At which strain along [100] under uniaxial stress does the mean nearest-neighbour distance of MnCdO2 (C2/m) come to 2.241 Å, within 0.001 Å? We answer this with PBE calculations in VASP. Runs are available at -0.8, 0, +0.8 and +1.6 % and at no other setting.

We start at -0.8 % and obtain 2.246 Å. The opening run at the edge of the range returns a value above the target. That leaves settings on one side only, and +0.8 % comes next, with a result of 2.241 Å. This is within the tolerance, so the search ends.